Here we search for the pressure at which the lattice parameter a of ZnTe (zinc blende) equals 6.0265 Å to within 0.0060 Å, using Stillinger-Weber in LAMMPS. We can only run the calculation at 0, 1, 2 and 4 GPa.

At 0 GPa, the first run gives 6.1010 Å.

With the value too high at this point, the physics helps: pressure usually shortens the lattice parameters. Following that, the next setting is 2 GPa, which gave 6.0276 Å. That is inside the tolerance for a target of 6.0265 Å, so we stop after two runs.